Aim: find the strain along [010] under uniaxial stress at which Ti2Sn3S10 (C2/m) has a volume per atom of 21.21 Å³, within 0.01 Å³. Calculations with PBE+D3(BJ) in VASP. Available settings for the runs: 0, +0.75, +1.5 and +2.25 %. No other values can be run.

Starting at 0 %, the result is 20.99 Å³. Current value: too low. Since stretching a crystal usually gives it more volume, the next setting is +1.5 %. Result: 21.14 Å³.

The last two runs, joined by a straight line, put the target near +2.20 %. At +2.25 %, the nearest setting, the result is 21.21 Å³. That meets the target 21.21 Å³ within tolerance. Search stopped after three runs.

Each of the runs above appears in the following table, earliest first.

```
strain (%)  volume per atom (Å³)
0                          20.99
1.5                        21.14
2.25                       21.21
```